**Effect of pressure on the lattice parameter a of HfSnPb2O6 (P4/mmm), with a target value in view**

I search for the pressure that brings the lattice parameter a of HfSnPb2O6 (P4/mmm) to 4.0461 Å ± 0.0050 Å, calculating with PBEsol in VASP 6.6.1. Available settings: 0, 4, 8 and 16 GPa. Calculations at other settings are not possible.

My first run is at 0 GPa. It gives 4.1034 Å. The value so far is too high. Since pressure usually shortens the lattice parameters, I moved to 4 GPa, which gives 4.0729 Å. A straight line through the last two runs reaches the target at about 7.5 GPa. The nearest available setting is 8 GPa, which gives 4.0452 Å. This meets the target within the tolerance, which ends the search after three runs.